Finding the pressure that gives ZrTi3O8 (C2/m) a chosen minimum direct gap

At which pressure does the minimum direct gap of ZrTi3O8 (C2/m) reach 3.33 eV, to within 0.02 eV? We answer this with r2SCANh calculations in VASP 6.6.1. Before these calculations, all structures had been relaxed with LDA. Runs are possible only at the following settings: 0, 3, 6 and 12 GPa.

At 0 GPa, the first result is 3.24 eV. An extreme setting was used first, and the result was too low. The remaining candidates all lie on one side of it. Next is 6 GPa, with a result of 3.33 eV. This result is close enough to 3.33 eV, so we stop here.